We searched for the strain along [0001] under uniaxial stress that gave Al2Ga (CdI2 type) a volume per atom of 16.544 Å³, within 0.020 Å³. The calculations used r2SCAN in GPAW. Runs were possible only at -1.5, 0, +1.5 and +3 %.

The first run was at −1.5 %. It gave 16.285 Å³. So far the result was too low. It is known that stretching a crystal usually gives it more volume. That pointed to 0 % as the next setting. The run gave 16.383 Å³. A linear estimate put the target at about +2.5 %. The next run used +3 %, the nearest setting. Result: 16.678 Å³. Fitting a straight line to the last two points gave about +1.6 %. At +1.5 %, the nearest available setting, the value was 16.539 Å³. That met the tolerance. The search was over after four runs.